At what pressure does the lattice parameter c of Sb4P3I3 (Pm) reach 12.0047 Å, to within 0.0300 Å? Calculations with WC in SIESTA answer the question. The choice is limited, as the calculations can be carried out only at 0, 1, 2, 3 and 4 GPa.

We begin at 3 GPa, which yields 12.0958 Å. Because pressure usually shortens the lattice parameters, a value that is too high points towards 4 GPa. Running that setting yields 11.9991 Å.

That is within the tolerance, so the search stops here. Exactly 12.0047 Å would come at roughly 3.94 GPa, to judge by interpolating between the runs.